## A wanted elastic constant C11 among crystals that contain zirconium

Target: an elastic constant C11 of 505.1 GPa, within 10.0 GPa. Candidates: 10 crystals that contain zirconium. I calculate them one by one with PET-OMAD-S, in UPET.

Known volumes per atom of the candidates, from earlier calculations:

| candidate | volume per atom (Å³) |
|---|---|
| ZrNi2Si2 (I4/mmm) | 13.4 |
| Zr2TiC3 (I4/mmm) | 11.9 |
| ZrNb2MoN4 (P-6m2) | 10.6 |
| SrZrB4C4 (P4/m) | 10.0 |
| ZrHfTi2N4 (R3m) | 10.5 |
| Zr2Hf5C7 (I4/mmm) | 12.4 |
| ZrHfC2 (P4/mmm) | 12.5 |
| ZrAgTeSe (R3m) | 22.9 |
| ZrGeC2 (P3m1) | 14.1 |
| ZrCu2Sb2 (P-3m1) | 20.2 |

Previous results for crystals that contain zirconium link volume per atom and elastic constant C11. Those with a larger volume per atom mostly have a lower elastic constant C11, and I choose on that basis.

First candidate: ZrGeC2. Result: 249.5 GPa. That is below the target. Next is SrZrB4C4, with a smaller volume per atom of 10.0 Å³. Result: 506.3 GPa. This crystal fits, which ends the search.